Our task is to locate the share of Ge replaced by Si that brings the maximum zone-centre vibration frequency of Ge (diamond) to 301 cm⁻¹, within 10 cm⁻¹, by means of r2SCAN calculations in the unnamed code. The search is restricted to the settings at which runs can be performed, namely 0, 12.5, 62.5, 75 and 100 %.

The first run, at 12.5 %, gives 387 cm⁻¹. The value exceeds the target, but one run does not tell us which way to proceed. We therefore try 62.5 %, which gives 474 cm⁻¹. Since the last step went the wrong way, we reverse direction and try 0 %. This gives 298 cm⁻¹. The result is within the tolerance, so the target of 301 cm⁻¹ is met and no further runs are needed.

The table that follows records each of the preceding runs, listed in the order in which they were carried out.

| share replaced (%) | max. vibration at Γ (cm⁻¹) |
|---|---|
| 12.5 | 387 |
| 62.5 | 474 |
| 0 | 298 |